Which of 11 films with (110) faces has an ionisation energy of 7.024 eV, within 0.200 eV? The ionisation energy is calculated with r2SCAN in the unnamed code, one candidate at a time.

Earlier calculations give the mean nearest-neighbour distance of each candidate:

<table>
<tr><th>candidate</th><th>crystal structure</th><th>film</th><th>mean nearest-neighbour distance (Å)</th></tr>
<tr><td>LiF(110)</td><td>rock salt</td><td>12.9 Å</td><td>1.94</td></tr>
<tr><td>ScN(110)</td><td>zinc blende</td><td>8.6 Å</td><td>2.05</td></tr>
<tr><td>BAs(110)</td><td>zinc blende</td><td>11.8 Å</td><td>2.04</td></tr>
<tr><td>SnO2(110)</td><td>Pbcn</td><td>11.0 Å</td><td>2.02</td></tr>
<tr><td>BaSrBiCl(110)</td><td>P4/mmm</td><td>9.9 Å</td><td>3.28</td></tr>
<tr><td>PdAsSe(110)</td><td>P2_13</td><td>4.3 Å</td><td>2.40</td></tr>
<tr><td>Mg2SbN3(110)</td><td>Cmc2_1</td><td>15.4 Å</td><td>1.99</td></tr>
<tr><td>K2SiF6(110)</td><td>Fm-3m</td><td>8.6 Å</td><td>1.93</td></tr>
<tr><td>ScPdSb(110)</td><td>half-Heusler</td><td>11.1 Å</td><td>2.68</td></tr>
<tr><td>Cs2YAgF6(110)</td><td>Fm-3m</td><td>10.0 Å</td><td>2.36</td></tr>
<tr><td>MgZnO2(110)</td><td>P4/mmm</td><td>17.0 Å</td><td>2.11</td></tr>
</table>

Earlier results for films with (110) faces show that those with a larger mean nearest-neighbour distance mostly have a lower ionisation energy. This guides the choice among the candidates.

First comes BAs(110). Its ionisation energy is 5.313 eV. The value is too low. With a smaller mean nearest-neighbour distance of 1.93 Å, K2SiF6(110) is next and gives 8.742 eV. Drawing a straight line through the last two results gives a mean nearest-neighbour distance of about 1.99 Å. Mg2SbN3(110), with 1.99 Å, lies nearest and yields 5.623 eV. This is too low, so the next candidate has a smaller mean nearest-neighbour distance: LiF(110), at 1.94 Å. It gives 7.563 eV. No untried candidate has a mean nearest-neighbour distance between 1.94 Å and 1.99 Å, the range in which the results and the search rule place the wanted crystal. The search therefore stops without a find. Of the crystals computed, LiF(110) came closest, at 7.563 eV.